The aim was to find the strain along [001] under uniaxial stress at which the band gap of GeSnO4 (Cmmm) reached 2.798 eV, within 0.020 eV. This was determined by calculations with mBJ in VASP 6.6.1. Structural relaxation had been carried out earlier with a different method, PBEsol. Only the settings -3, -1.5, 0, +1.5 and +3 % were open to calculation.

The run at 0 % came first and gave 2.917 eV.

Because the value was too high and the direction of change was not yet known, -3 % was tried next, with a result of 3.143 eV.

A straight line through the last two runs reached the target at about +1.6 %. The nearest available setting, +1.5 %, gave 2.804 eV.

This was within the tolerance, and the search ended.